Here is a search problem. Which of these 13 crystals of space group I-4m2 has a basal-plane lattice thermal conductivity at 300 K of 126 W/(m K) to within 2 W/(m K)? We answer it with GPAW 26.7.0 at the PBEsol level, one candidate after another.

For each candidate, the transverse speed of sound is known from earlier calculations and is shown in the table.

```
candidate,transverse speed of sound (km/s)
TiSi2C3,4.85
Si2Sn,3.31
GaB2SbAs2,3.58
Si2Ge,4.13
Al3As2P,3.55
AlGa2Sb3,2.44
AlGa2As3,2.95
Al2InAsP2,3.23
Al2InAs3,2.79
Al3AsP2,3.91
KLiZnTe2,1.59
Mg3TeSe2,1.96
Si4GeSn,3.67
```

To choose the next candidate, we use a trend from earlier results for crystals of space group I-4m2: where the transverse speed of sound is higher, the basal-plane lattice thermal conductivity at 300 K is mostly higher too.

Starting with AlGa2Sb3, we get 32 W/(m K). Being below the target, the result points to a higher transverse speed of sound. For TiSi2C3 (transverse speed of sound 4.85 km/s), the calculation gave 126 W/(m K). The result is close enough, so the search can stop here with this crystal.